Among 12 crystals of the Cu3Au type, we look for one with a transverse speed of sound of 1.77 km/s ± 0.07 km/s. Candidates are calculated one by one with LDA in GPAW. Each candidate's mean nearest-neighbour distance, as found in earlier calculations, is given in the table.

| candidate | mean nearest-neighbour distance (Å) |
|---|---|
| Cd3Ni | 2.845 |
| TaRh3 | 2.704 |
| Al3Rh | 2.700 |
| Ag3Au | 2.839 |
| LuPd3 | 2.813 |
| Al3Co | 2.637 |
| TaHg3 | 2.990 |
| InAg3 | 2.888 |
| Pd3Ru | 2.696 |
| NiW3 | 2.708 |
| Au3Rh | 2.828 |
| Mg3Ni | 2.854 |

The choice uses a trend from earlier results for crystals of the Cu3Au type: where the mean nearest-neighbour distance is larger, the transverse speed of sound is mostly lower.

Al3Rh is calculated first and gives 3.08 km/s.

Too high, so next a crystal with a larger mean nearest-neighbour distance: Mg3Ni, at 2.854 Å. It gives 3.19 km/s.

Here the rule of thumb fails: Mg3Ni moved the result away from the target. Mean nearest-neighbour distance is not the whole story. The search goes on. To lower the result, the next crystal has a larger mean nearest-neighbour distance: TaHg3, 2.990 Å, giving 1.73 km/s.

This is the crystal sought, and the search stops here after three runs.